How the Young's modulus of NiSi2 (fluorite) depends on pressure: status of the search

For NiSi2 (fluorite), I want to know at which pressure the Young's modulus equals 148.87 GPa to within 1.00 GPa. I run VASP with PBEsol at a series of settings to find out. For this question I am limited to the settings 0, 4, 8, 12 and 16 GPa, and I cannot place runs between them.

My first calculation was at 0 GPa. The result is 141.00 GPa. First run: extreme setting, value too low. Remaining settings lie on one side. Run at 8 GPa gives 155.61 GPa. The linear estimate from the last two runs is about 4.3 GPa. At 4 GPa, the nearest setting I can use, the result is 148.63 GPa. That is close enough to the target of 148.87 GPa, and the search ends here.

For reference, here are the runs from this report in the order in which I carried them out.

| pressure (GPa) | Young's modulus (GPa) |
|---|---|
| 0 | 141.00 |
| 8 | 155.61 |
| 4 | 148.63 |